Selecting by elastic constant C44 among crystals of the CsCl type

I sought, among 16 crystals of the CsCl type, a crystal with an elastic constant C44 of 63.0 GPa within 4.0 GPa. The elastic constant C44 was computed with PET-OMAD-S in UPET 0.3.1, one candidate at a time.

From earlier calculations, the volume per atom of each candidate is already known. I list these values in the following table.

| candidate | volume per atom (Å³) |
|---|---|
| CsAu | 36.0 |
| AlNi | 11.7 |
| LaCu | 22.9 |
| MgPd | 15.5 |
| ScZn | 18.0 |
| BePd | 11.0 |
| LaMg | 30.0 |
| VCr | 11.9 |
| MnSi | 10.6 |
| GaIr | 13.8 |
| LuAu | 21.2 |
| YAu | 22.3 |
| LiPd | 12.7 |
| TaMo | 16.3 |
| NbCu | 14.8 |
| CaPd | 20.8 |

Earlier results for crystals of the CsCl type show that those with a larger volume per atom mostly have a lower elastic constant C44. I use this to guide the choice of the next candidate.

The first candidate is BePd, with an elastic constant C44 of 82.6 GPa.

The result is above the target. Moving to a larger volume per atom, I took MgPd, at 15.5 Å³, which gives 62.8 GPa.

This is the crystal I was looking for, so the search ends here, after two runs.